### Finding the right share of Ge replaced by Sn for a chosen density in SiGe3O8 (C2/m)

At which share of Ge replaced by Sn does the density of SiGe3O8 (C2/m) reach 6.06 g/cm³, within 0.05 g/cm³? Calculations with SevenNet-l3i5+D3(BJ) in SevenNet can answer this. Runs were possible at a fixed set of settings only. These were 0, 33.3, 66.7 and 100 %.

We start at 33.3 %. The result is 5.96 g/cm³.

That is too low. One run does not show which way to go, so we try 66.7 %. It gives 6.19 g/cm³. No setting hits the target. 33.3 % and 66.7 % sit next to each other, and their results bracket 6.06 g/cm³. Both miss by more than the tolerance allows. 33.3 % comes closest, at 5.96 g/cm³. Drawing a straight line between them puts the target near 48 %.